The target is a transverse speed of sound of 1.72 km/s ± 0.07 km/s. Among 10 crystals that contain zinc, candidates are calculated one by one using PET-OMat-S (UPET 0.3.1). Earlier calculations give the mean nearest-neighbour distance of each candidate:

| candidate | structure | mean nearest-neighbour distance (Å) |
|---|---|---|
| ZrVZn | Imma | 2.6592 |
| Zn3Cd4HgTe8 | C2 | 2.7402 |
| ZnSiSbAs | Pc | 2.4724 |
| Zn5HgSe2S4 | P3m1 | 2.3903 |
| ZnCdHgSe3 | C222_1 | 2.5995 |
| ZnCdP4 | F222 | 2.3229 |
| Zn2GeSnN4 | Pc | 1.9688 |
| ZnSiN2 | P3m1 | 1.7938 |
| LaZn2AlAs | P4/nmm | 2.6966 |
| ZnCd2WN4 | Pc | 2.0057 |

Candidates are ordered using a trend found earlier for crystals that contain zinc, in which a larger mean nearest-neighbour distance mostly goes with a lower transverse speed of sound.

The first calculation, for Zn2GeSnN4, yields 3.54 km/s.

The next candidate, LaZn2AlAs, has a larger mean nearest-neighbour distance of 2.6966 Å, chosen because the last result was too high. Its result is 1.94 km/s.

Since the result is too high, the next candidate has a larger mean nearest-neighbour distance. Zn3Cd4HgTe8, with 2.7402 Å, gives 1.68 km/s.

The crystal therefore matches the target of 1.72 km/s within tolerance, after three runs.